**Screening films with (11-20) faces that contain tin for their work function**

We look among 12 films with (11-20) faces that contain tin for one with a work function of 4.12 eV, within 0.03 eV. The work function is calculated with PBE in GPAW 26.7.0, one candidate after another.

As a starting point, earlier calculations supply the mean nearest-neighbour distance of each candidate, summarised below.

| candidate | crystal structure | film | mean nearest-neighbour distance (Å) |
|---|---|---|---|
| SnBi(11-20) | – | 9 Å, Sn at the surface | 3.0059 |
| Sn2SeS(11-20) | R-3m | 6.3 Å | 2.8090 |
| NiSnAs2(11-20) | R3m | 8.0 Å | 2.4548 |
| SiSn2C(11-20) | P3m1 | 5.9 Å | 2.2845 |
| GeSn2C(11-20) | P3m1 | 5.9 Å | 2.1976 |
| ScTaPd2Sn2(11-20) | R3m | 8.9 Å | 2.6630 |
| SnGeSiC(11-20) | R3m | 5.7 Å | 2.0665 |
| CdSnTe2(11-20) | R-3m | 6.7 Å | 2.9256 |
| LiAuSn(11-20) | P6_3/mmc | 4.7 Å | 2.7691 |
| Sn2Bi3(11-20) | – | 12 Å, Sn at the surface | 3.0243 |
| CdCu2Sn(11-20) | P-6m2 | 8.4 Å | 2.5849 |
| Li2MgGe2Sn(11-20) | R3m | 6.8 Å | 2.7079 |

For films with (11-20) faces that contain tin, earlier results indicate that the work function is mostly smaller where the mean nearest-neighbour distance is larger. The choice of candidates follows this trend.

1. For ScTaPd2Sn2(11-20), the first candidate, the calculation yields 4.20 eV.
2. We are above the target, so a crystal with a larger mean nearest-neighbour distance comes next. For LiAuSn(11-20), with 2.7691 Å, the value is 4.08 eV.
3. A straight line through the last two results puts the target at a mean nearest-neighbour distance of about 2.7337 Å. Of the candidates left, Li2MgGe2Sn(11-20) comes nearest, at 2.7079 Å, and it gives 4.12 eV.

This value lies within the tolerance of the target, so this crystal is the one we were looking for.